Consider MoSe2 (single layer). Calculations with GFN1-xTB in tblite are used to find the strain along the line at right angles to a shortest lattice vector under uniaxial stress at which its mean nearest-neighbour distance equals 2.5719 Å, to within 0.0001 Å. Only the settings -1.2, 0, +1.2 and +2.4 % are open to calculation, so the search proceeds over this list alone.

At 0 %, the starting point, the result is 2.5716 Å.

At this stage the value is too low. It is known that stretching a crystal usually moves its atoms apart, and so the setting +1.2 % should bring the value closer to the target. The run gives 2.5719 Å.

This falls within the tolerance, and with it the search ends after two runs in all.